## Screening crystals that contain oxygen for a chosen minimum direct gap

We search 12 crystals that contain oxygen for one with a minimum direct gap of 1.464 eV, within 0.100 eV. Each candidate is calculated separately with LDA in Quantum ESPRESSO. The relaxed structures come from PBE+D3(BJ). The mean atomic mass of each candidate is already known:

```
candidate,structure,mean atomic mass (u)
NaBH8O7,P-1,9.05
WMoO4,Cm,57.30
AlH3O3,P2_1/c,11.14
CaZrI2O2,P4mm,69.52
ZnO,rock salt,40.69
MgI2O6,P3,41.57
YBiTeO2,I4mm,91.50
AlGaO3,R3m,28.94
ZnO,wurtzite,40.69
InH3O3,P2_1/c,23.69
ScAlO3,R3m,23.99
ScGaO3,P3m1,32.54
```

Earlier results for crystals that contain oxygen show that a higher mean atomic mass mostly goes with a smaller minimum direct gap. This guides the choice.

The search begins with AlH3O3. The result is 5.401 eV.

This is too high, so we pick a crystal with a higher mean atomic mass: YBiTeO2, at 91.50 u. It gives 1.409 eV.

That matches 1.464 eV. The search ends after two runs.